The aim was to find the biaxial strain in the (001) plane at which the minimum direct gap of K2Te (antifluorite) reached 2.234 eV, within 0.009 eV. Each run was a PBEsol calculation in Quantum ESPRESSO 7.5. No runs were possible at settings other than -2, -1, 0, +1 and +2 %.

The search began at 0 %, which gave 2.253 eV. Since the result was too high and a single run did not show the direction, -2 % was tried next. The value there was 2.297 eV. From the last two runs, a linear estimate placed the target near +0.9 %. The closest setting that could be used was +1 %, where the value was 2.206 eV. Between the adjacent settings 0 % and +1 %, the result passed through 2.234 eV without either value landing within the tolerance. The recorded best was 0 %, with 2.253 eV. On a straight line between the two results, the target would be reached at about +0.4 %.